To locate the thickness of a film with (110) faces that brings the electron affinity of Sr2SeS (P4/mmm) to 1.903 eV (tolerance 0.010 eV), we carried out a series of r2SCAN calculations with GPAW. Calculations are available only at the following settings: 6.2, 9.3, 12.4 and 15.5 Å.

At 9.3 Å, the calculation gives 1.811 eV. As the result lies below the target and a single run does not indicate which way to proceed, we tried 6.2 Å, which gives 1.667 eV. Since the last step increased the deviation, we turned to the other side, at 15.5 Å, which gives 1.934 eV. The runs at 9.3 Å and 15.5 Å enclose the target, and the next run, at 12.4 Å, gives 1.900 eV. The result is within the tolerance, so no further runs were required.